Calculations with SevenNet-l3i5, performed in SevenNet 0.13.0, are used to determine the share of Au replaced by Ag at which the longitudinal speed of sound of Au8Sn (I4/mmm) equals 2.941 km/s to within 0.030 km/s. Within this study, a crystal can be evaluated at 25, 50, 87.5 and 100 % only.

A first calculation is made at 87.5 % and returns 3.152 km/s. This is above the target, and a single run does not show in which direction to move. A second run is therefore made at 25 %, giving 2.726 km/s. A linear estimate from the two latest runs gives approximately 57 %. The nearest available setting is 50 %, where the result is 2.925 km/s. This value satisfies the tolerance, and the search therefore ends.